This section searches 11 bromine-doped crystals that contain sulfur for one whose substitution energy is 2.50 eV, within 0.10 eV. Each candidate is calculated separately with r2SCAN in VASP. Earlier calculations give the following values of distance to the site's neighbours for the candidates.

| candidate | crystal structure | defect | mean distance to neighbours (Å) |
|---|---|---|---|
| HfSnS4 | Imma | Br-doped, cell of 24 atoms | 2.884 |
| Sn2SeS3 | Imm2 | Br-doped, cell of 24 atoms | 2.901 |
| Mg6TeSe3S2 | P3m1 | Br-doped, cell of 48 atoms | 2.768 |
| Cd3Hg3Se4S2 | P3m1 | Br-doped, cell of 36 atoms | 3.011 |
| TiSn3Se4S4 | Cm | Br-doped, cell of 24 atoms | 2.876 |
| ZrHfGe2S2 | P4mm | Br-doped, cell of 24 atoms | 2.837 |
| ZnS | wurtzite | Br-doped, cell of 36 atoms | 2.644 |
| Mg3TeSeS | Imm2 | Br-doped, cell of 30 atoms | 2.806 |
| Cd3TeSeS | P3m1 | Br-doped, cell of 36 atoms | 2.955 |
| SrS2 | I4/mcm | Br-doped, cell of 24 atoms | 2.778 |
| Mg2Hg2SeS3 | Fmm2 | Br-doped, cell of 32 atoms | 2.914 |

For bromine-doped crystals that contain sulfur, a larger distance to the site's neighbours has in earlier results usually been accompanied by a lower substitution energy. The next candidate was selected accordingly. The first candidate is Br-doped Mg3TeSeS, with a calculated substitution energy of 2.04 eV. To raise the result, a candidate with a smaller distance to the site's neighbours is selected: Br-doped Mg6TeSe3S2 (2.768 Å), giving 1.91 eV. Br-doped Mg6TeSe3S2 does not follow the rule of thumb, as its result lies further from the target. Factors other than the distance to the site's neighbours thus contribute. The search proceeds. Since the result is too low, Br-doped ZnS is chosen next for its smaller distance to the site's neighbours of 2.644 Å. Its calculated value is 2.51 eV. Its value lies within the tolerance, and it is thus the crystal sought.